One candidate at a time, the band gap is calculated with LDA in SIESTA until one of 15 crystals of space group Cmcm gives 2.063 eV within 0.200 eV.

Candidates and their mean nearest-neighbour distance from prior calculations:

```
candidate  mean nearest-neighbour distance (Å)
CaPtO3                                  2.0577
Si                                      2.3359
ZrSi2                                   2.5554
BaSn                                    3.2452
BaZnSO                                  2.2547
Hf3AlN                                  2.3283
K2SiO3                                  2.0144
Sn2IF3                                  2.4012
AgBiSCl2                                2.6396
VGa                                     2.4873
Ta2NiS5                                 2.3122
LiTaO3                                  1.8814
ZrPb2                                   3.0655
ZrGe2                                   2.6646
CaSO4                                   1.6248
```

The choice of candidate relies on earlier results for crystals of space group Cmcm, in which a larger mean nearest-neighbour distance mostly came with a smaller band gap. For ZrGe2, calculated first, the result is 0.000 eV. Being below the target, this result points to a crystal with a smaller mean nearest-neighbour distance. BaZnSO, whose mean nearest-neighbour distance is 2.2547 Å, gives 2.047 eV. This crystal meets the target within tolerance, found after two runs. End of search.